Finding the pressure that gives SrTa2Bi2O9 (I4/mmm) a chosen lattice parameter c

Calculations with r2SCAN in VASP 6.6.1 are used to find out at which pressure the lattice parameter c of SrTa2Bi2O9 (I4/mmm) equals 24.23 Å, within 0.03 Å. Only the following settings are available for runs: 0, 2, 4 and 6 GPa.

Starting at 0 GPa, we find 24.70 Å. At this stage the value is too high. Physics helps with the next step: pressure usually shortens the lattice parameters. We therefore choose 2 GPa, which gives 24.45 Å. If the value changes linearly, the target lies at about 3.8 GPa. So we take 4 GPa, the nearest setting, and find 24.22 Å. This result is close enough to the target of 24.23 Å, and we stop here after three runs.

It helps to see all the runs together. The table gives them in the order in which they were done.

```
pressure (GPa)	c (Å)
0	24.70
2	24.45
4	24.22
```